This entry records a search for the thickness of a film with (111) faces at which Li2S (antifluorite) attains an electron affinity of 0.978 eV to within 0.009 eV, using revPBE+D3(BJ) in PySCF. Atomic positions and cells were taken from a prior relaxation with PBE. For this question the available runs cover 6.6, 9.9, 13.2 and 16.5 Å only.

The first run, at 16.5 Å, gives 0.810 eV. The opening run sat at the end of the available range and fell short of the target. Only one direction is left to try, so 13.2 Å follows, with a result of 0.837 eV. Still short of the target after a step in the right direction, the next run goes on to 9.9 Å and gives 0.890 eV. Since the target has not yet been reached, the search continues in the same direction to 6.6 Å, where the result is 0.983 eV. This meets the target of 0.978 eV within the tolerance, and the search is complete.